Using PBEsol in VASP, we search for the biaxial strain in the (100) plane that gives SnSiO4 (Cmmm) a mean nearest-neighbour distance of 1.815 Å, within 0.001 Å. Calculations were possible only at -4.5, -3, -1.5 and 0 %.

Our first run is at 0 %, and it comes out at 1.839 Å. The value so far is too high. Since stretching a crystal usually moves its atoms apart, the next setting should lie on the side that corrects this, so we try −3 %, which gives 1.826 Å. Drawing a straight line through the last two results, we expect the target at about −5.5 %. The nearest setting we can use is −4.5 %. It gives 1.815 Å. The result is within the tolerance, so the search is complete after three runs in total.